## Tuning of MgZn3SeS3 (R3m) toward a target volume per atom by means of the strain along [1-100] under uniaxial stress

The question addressed here is which strain along [1-100] under uniaxial stress yields a volume per atom of 20.875 Å³ for MgZn3SeS3 (R3m), within 0.006 Å³. It is answered by PET-OMAD-S calculations in UPET. Runs can be carried out at 0, +0.5, +1 and +1.5 % and at no other settings.

The first calculation, at 0 %, gives 20.794 Å³. The last value was found to be too low. This points to the side of +1 %, because stretching a crystal usually gives it more volume, and a value of 20.872 Å³ was obtained with that setting. The target value, 20.875 Å³, is thus reached within the tolerance, and the search was stopped.